Calculations with HSE06@PBE in GPAW were used to find the strain along [0001] under uniaxial stress giving CaZn2P2 (P-3m1) a minimum direct gap of 1.704 eV, within 0.020 eV. Relaxation of the structures had been done with PBEsol, ahead of the calculations listed here. The set of settings was fixed in advance at -3, -2, -1 and 0 %, so runs could be made at these values only.

At -1 %, the first run gave 1.833 eV.

The value was too high. With only one run, the direction was unknown, so a second run followed at -2 %, giving 1.706 eV. The value lay within the tolerance, which ended the search.